**Strain along [110] under uniaxial stress needed to reach a target volume per atom in MgO (rock salt)**

The task is to find the strain along [110] under uniaxial stress at which MgO (rock salt) has a volume per atom of 9.279 Å³, to within 0.010 Å³. The calculations use PET-MAD-S 1.6 in UPET 0.3.1. The runs were limited to 0, +1.2, +2.4 and +3.6 %, and any answer has to be chosen from among these settings.

We begin at +1.2 %, where the calculation gives 9.355 Å³. The value so far is too high. Since stretching a crystal usually gives it more volume, the next setting to try is 0 %, which gives 9.278 Å³. Since this lies within the tolerance, the search is finished.